**A prescribed shortest interatomic distance for KTaO3 (cubic perovskite) and the biaxial strain in the plane normal to [001] required to reach it**

For KTaO3 (cubic perovskite), the biaxial strain in the plane normal to [001] is sought at which the shortest interatomic distance amounts to 1.965 Å, with a tolerance of 0.001 Å. Calculations with LDA in the unnamed plane-wave code serve to find it. The settings open to calculation are restricted to 0, +0.6, +1.2, +1.8, +2.4 and +3 %.

A first calculation is made at 0 %, giving 1.976 Å.

The first run was made at the outermost setting available, and the value it gave lies above the target. Only settings on one side therefore remain, and the next run is made at +1.8 %, which gives 1.965 Å. With this result the target of 1.965 Å is reached within the tolerance, and the search is ended.